### Dependence of the mean nearest-neighbour distance of In3Ag2Au (Amm2) on strain along [100] under uniaxial stress

This search addresses the strain along [100] under uniaxial stress at which In3Ag2Au (Amm2) attains a mean nearest-neighbour distance of 2.869 Å (tolerance 0.002 Å), using VASP 6.6.1 at the LDA level. Only the settings -2, -1, 0, +1 and +2 % were accessible to the calculations.

At −2 %, a value of 2.833 Å is obtained. The current value was too low. Given that stretching a crystal usually moves its atoms apart, a run at −1 % was carried out, and 2.841 Å was found. A linear estimate from the last two runs places the target near +2.5 %, so the closest available setting, +2 %, is used next and yields 2.870 Å. The target of 2.869 Å is thus met within the tolerance, and no further runs were required.